# Picking one of the crystals of four elements by its band gap on the k-point mesh

In this example we search among 13 crystals of four elements. The goal is a band gap on the k-point mesh of 1.77 eV, within 0.20 eV. We run PBE+U calculations in VASP, one candidate after another. Gaps under 0.1 eV are given as zero.

Earlier calculations give the formation energy of each candidate. The table below lists these values.

| candidate | structure | formation energy (eV/atom) |
|---|---|---|
| Na2CrPtF7 | Cc | -2.46 |
| GdTbMg8Au2 | Cmmm | -0.34 |
| Rb2InFeO4 | P2_1/m | -1.76 |
| Rb2MnSe2O6 | R-3m | -1.76 |
| Sr2Fe2GeO7 | P2_1 | -2.42 |
| Cs6MnFeO5 | Cm | -1.45 |
| Ba3SmV2O8 | Amm2 | -3.04 |
| K2CoS2O6 | C2/m | -1.87 |
| NiCuAgO2 | Pnma | -0.45 |
| Li2MnC2O6 | P2_1/c | -2.11 |
| CaGd4ZnPd2 | I4/mcm | -0.48 |
| LiVSnO4 | Imma | -2.33 |
| EuAl2In2Pt4 | P6_3/mmc | -0.71 |

Earlier results for crystals of four elements show a trend. Those with a higher formation energy mostly have a smaller band gap on the k-point mesh. We use this to guide our choice.

Let us begin with NiCuAgO2. Its band gap on the k-point mesh is 0.00 eV. The value lies below the target. The next candidate should have a lower formation energy. Cs6MnFeO5 has -1.45 eV/atom, and it gives 0.95 eV. A straight line through the last two results puts the target at a formation energy of about -2.31 eV/atom. Of the remaining candidates, LiVSnO4 comes nearest (-2.33 eV/atom), and it gives 2.03 eV. A linear estimate from the last two results places the target near a formation energy of -2.12 eV/atom. The closest remaining candidate is Li2MnC2O6, at -2.11 eV/atom, giving 3.83 eV. This step did not help. The result for Li2MnC2O6 went the wrong way. The formation energy is only a rough guide. So we keep searching. A candidate with a higher formation energy was needed because the result was too high. Rb2InFeO4, with -1.76 eV/atom, gave 1.74 eV. So this crystal matches the target of 1.77 eV. We can stop the search now.